The biaxial strain in the (010) plane is sought at which the volume per atom of TiTaSi3Ge (C222) comes to 14.267 Å³ (tolerance 0.050 Å³). Method: PET-OMat-S in UPET 0.3.1. Only the settings -4.5, -3, -1.5 and 0 % are available for runs.

Start at 0 %, which gives 14.921 Å³. The current value is too high. As stretching a crystal usually gives it more volume, −1.5 % is the setting to try next. It gives 14.600 Å³. A linear estimate puts the target at about −3.1 %, so −3 % is next and gives 14.300 Å³. The result is close enough to 14.267 Å³, so the search is complete after three runs.